Among 12 crystals that contain mercury, we want one whose formation energy comes to -1.092 eV/atom, within 0.020 eV/atom. The calculations use PBEsol in the unnamed plane-wave code, one candidate at a time. From earlier calculations we already know the mean nearest-neighbour distance of each candidate. Here they are:

<table>
<tr><th>candidate</th><th>structure</th><th>mean nearest-neighbour distance (Å)</th></tr>
<tr><td>HgSe</td><td>rock salt</td><td>2.8346</td></tr>
<tr><td>Hg3Te2Se</td><td>P3m1</td><td>2.7353</td></tr>
<tr><td>Zn2CdHgS4</td><td>P3m1</td><td>2.3893</td></tr>
<tr><td>FeHg13</td><td>C2/m</td><td>2.8425</td></tr>
<tr><td>Zn4HgTe2Se3</td><td>R3m</td><td>2.5087</td></tr>
<tr><td>MgHg2Te3</td><td>P3m1</td><td>2.8036</td></tr>
<tr><td>Hg6Te3SeS2</td><td>P31m</td><td>2.6308</td></tr>
<tr><td>Ag2HgGeSe4</td><td>I-42m</td><td>2.4829</td></tr>
<tr><td>HgSO4</td><td>Pmn2_1</td><td>1.6123</td></tr>
<tr><td>Zn2CdHgTe2Se2</td><td>Pm</td><td>2.5350</td></tr>
<tr><td>Zn2HgTe3</td><td>I2_12_12_1</td><td>2.6930</td></tr>
<tr><td>Y4InAgHg2</td><td>R-3m</td><td>3.1263</td></tr>
</table>

For crystals that contain mercury, a larger mean nearest-neighbour distance mostly goes with a higher formation energy, as earlier results show. That helps us decide which candidate to try.

1. The first candidate is Ag2HgGeSe4, which gives -0.172 eV/atom.
2. Since the result is too high, the next candidate should have a smaller mean nearest-neighbour distance. We take HgSO4 (1.6123 Å) and get -1.104 eV/atom.

So this is the crystal we were looking for, and the search stops here after two runs.